The biaxial strain in the (100) plane is varied until the effective hole mass of GeF2 (P2_12_12_1) comes to 2.199 mₑ, within 0.020 mₑ. The runs use rev-vdW-DF2 in Quantum ESPRESSO 7.5. Runs can only be done at -4.5, -3, -1.5 and 0 %.

The first run, at 0 %, gives 2.438 mₑ. An end setting was tried first, and the value it gave lies above the target. The remaining candidates are therefore all on one side. -3 % is next and yields 2.211 mₑ. This is within the tolerance, and the search ends after two runs.